# Locating a prescribed minimum direct gap within a set of crystals that contain antimony

Which of 12 crystals that contain antimony has a minimum direct gap of 3.4 eV, within 0.1 eV? Calculations with r2SCAN in GPAW are run for one candidate at a time. Before these calculations, all structures had been relaxed with PBE. The mean atomic mass is already known for every candidate. The table below lists it.

| candidate | structure | mean atomic mass (u) |
|---|---|---|
| GaSb | wurtzite | 96 |
| AlGaSbAs | P3m1 | 73 |
| Al2SbP | R3m | 52 |
| AlGa3Sb3P | Cm | 79 |
| Ga5SbP4 | Imm2 | 59 |
| Ga4Sb3P | P-43m | 84 |
| NbFeSb | half-Heusler | 90 |
| Al10SbAsP8 | Pm | 36 |
| Li2TaSbO6 | P4/m | 41 |
| K2NbSbO6 | Fm-3m | 39 |
| AlInSbP | Pmm2 | 74 |
| Li2NbSbO6 | R3 | 32 |

For crystals that contain antimony, the minimum direct gap has mostly decreased as the mean atomic mass increased in earlier results. The choice of the next candidate follows this pattern. K2NbSbO6 is calculated first. The result is 2.6 eV. This result is too low. A crystal with a lower mean atomic mass is taken next. This is Li2NbSbO6, with a mean atomic mass of 32 u, and it gives 3.5 eV. This crystal meets the target of 3.4 eV within the tolerance. Two runs were needed in total.